A wanted Debye temperature among crystals of three elements

We look for a Debye temperature of 343 K, within 20 K, among 13 crystals of three elements. Each candidate is calculated in turn with PBEsol in Quantum ESPRESSO. Here are the mean nearest-neighbour distances of all candidates, taken from earlier calculations.

```
candidate,structure,mean nearest-neighbour distance (Å)
Cs4I3Cl,Im-3m,3.8300
HfPN3,Amm2,1.7320
LiAgS,half-Heusler,2.5532
Pb2SeS,R-3m,2.9793
VW3N4,P-6m2,2.1362
GaAl3As4,P-4m2,2.4576
Mo3P2C,R32,2.3319
TlAgTe,Pnma,2.9441
ZrTiC2,P4/mmm,2.2444
MnCoS,half-Heusler,2.3147
GaAlAs2,P-4m2,2.4551
Y3InAg2,P-3m1,3.0751
ZrCdO3,cubic perovskite,2.2145
```

The choice is guided by a trend seen earlier for crystals of three elements. Those with a larger mean nearest-neighbour distance mostly show a lower Debye temperature.

Candidate 1 is Mo3P2C. The calculation gives 609 K.

Since the value lies above the target, we take Y3InAg2, whose mean nearest-neighbour distance is larger at 3.0751 Å. Its result is 225 K.

Through the last two results a straight line suggests a mean nearest-neighbour distance near 2.8467 Å. TlAgTe, at 2.9441 Å, is the nearest of the remaining candidates and gives 127 K.

Against expectation, the result for TlAgTe is further off. So more than the mean nearest-neighbour distance matters, and we keep searching. Since the value lies below the target, we take GaAlAs2, whose mean nearest-neighbour distance is smaller at 2.4551 Å. Its result is 353 K.

Since this lies within the tolerance, the search ends with this crystal.